This section searches 13 crystals that contain zinc for a band gap of 0.4 eV, within 0.1 eV. Calculations are done individually with Quantum ESPRESSO, using PBE. Values of formation energy for each candidate, from earlier calculations, are listed below.

\begin{tabular}{lrr}
\hline
candidate & structure & formation energy (eV/atom) \\
\hline
MnZn3 & R-3m & 0.09 \\
LaZn2GaAs & P4/nmm & -0.51 \\
ZnS & R3m & -0.83 \\
Zn2Al2GaInO8 & Pm & -2.04 \\
MgZnW2O8 & P2 & -2.17 \\
Zn3Cd3Te2Se2S2 & Pm & -0.58 \\
MgZnCdO3 & Cm & -1.66 \\
Zn4SnO5 & R3m & -1.27 \\
Zn2TeSe & P-6m2 & -0.24 \\
Mg2ZnCdS4 & I-42m & -1.07 \\
MgZn7S8 & P3m1 & -0.89 \\
MgZn5O6 & R3 & -1.62 \\
LiZn2Ir & Heusler & -0.34 \\
\hline
\end{tabular}

For crystals that contain zinc, earlier results indicate that a higher formation energy mostly goes with a smaller band gap. The next candidate is chosen on this basis.

1. Starting with ZnS, the result is 2.0 eV.
2. Above target. Next is MnZn3, with a higher formation energy (0.09 eV/atom). Result: 0.0 eV.
3. From a straight line through the two most recent results, the target lies at a formation energy of about −0.09 eV/atom. The next run is therefore Zn2TeSe (formation energy −0.24 eV/atom), giving 0.0 eV.
4. The result falls short of the target. The next candidate has a lower formation energy: LaZn2GaAs (−0.51 eV/atom), which gives 0.0 eV.
5. Too low. Moving to a lower formation energy, the next run is Zn3Cd3Te2Se2S2 (formation energy −0.58 eV/atom), with a result of 0.5 eV.

The result matches the target, which identifies this crystal as the one sought and ends the search.